Finding a suitable formation energy among crystals that contain zinc

The question addressed here is which of 14 crystals that contain zinc reaches a formation energy of -2.0693 eV/atom, allowing a deviation of 0.0800 eV/atom. Candidates were calculated singly with PBE in VASP 6.6.1. The known mean atomic masses of the candidates are as follows.

```
candidate      structure  mean atomic mass (u)
ScZn3Ag4           Im-3m                    84
Zn3HgO4             P3m1                    58
HgZnTe2            P-4m2                   130
Rb2V2Zn5Sb2         Cmcm                    77
MgZn4O5            I-4m2                    37
Mg2ZnCd4HgTe8       Imm2                   112
MgZnSiSnO6            R3                    33
MnZnPI                Cm                    70
MnZnPd4           P2_1/m                    91
MgZnCdTe3           P3m1                    97
Nd3Y5Zn2Fe2        F-43m                    93
Mg3ZnO4             Cmmm                    25
Ca2ZnCdO4          P-42m                    40
Zn4Te2SeS           P4mm                    78
```

Among crystals that contain zinc, a higher mean atomic mass has in earlier results mostly gone together with a higher formation energy, and the search makes use of this. For MnZnPd4, the first candidate, the calculated formation energy is -0.3440 eV/atom. The value lies above the target. Mg3ZnO4, whose mean atomic mass is lower at 25 u, is therefore calculated next and gives -2.3741 eV/atom. To raise the result, a candidate with a higher mean atomic mass is needed. MgZn4O5, at 37 u, gives -1.6749 eV/atom. The last two results define a straight line. It reaches the target at a mean atomic mass of about 30 u. Among those left, MgZnSiSnO6 is closest, at 33 u, and gives -2.0835 eV/atom. The result falls within the tolerance, so this crystal is the one that was looked for, and the search ends after four runs.